Finding the biaxial strain in the (10-10) plane that gives ZnHgTeSe (R3m) the wanted density

Task: find the biaxial strain in the (10-10) plane at which the density of ZnHgTeSe (R3m) reaches 7.14 g/cm³, within 0.01 g/cm³. Each trial is a PBEsol calculation in GPAW 26.7.0. Keep in mind that calculations are possible at -3, -2, -1 and 0 % only.

Starting at −1 %, the result is 7.01 g/cm³. So far the result is too low, and it is known that stretching a crystal usually lowers its density. The search therefore continues with −2 % and obtains 7.08 g/cm³. The last two runs, joined by a straight line, point to about −2.9 %. At −3 %, the nearest setting available, the result is 7.15 g/cm³. The target of 7.14 g/cm³ is now met within the tolerance, and the search is complete.